## Biaxial strain in the (001) plane needed for the target strain normal to the plane of NiF2 (rutile)

Using PBE+U in SIESTA, we search for the biaxial strain in the (001) plane at which the strain normal to the plane of NiF2 (rutile) equals -1.968 % within 0.200 %. Runs are possible only at -2.4, -1.2, +1.2 and +2.4 %.

Starting at -2.4 % gives 2.291 %. It is known that a crystal that is stretched in a plane usually gets thinner across it. With the value too high, the next setting is +1.2 %, and it gives -1.062 %. The last two runs, joined by a straight line, point to about +2.2 %. The nearest setting available is +2.4 %, which gives -1.974 %. The target, -1.968 %, is met within tolerance. Search complete.

The table lists every run above in the order it was made.

| strain (%) | normal strain (%) |
|---|---|
| -2.4 | 2.291 |
| 1.2 | -1.062 |
| 2.4 | -1.974 |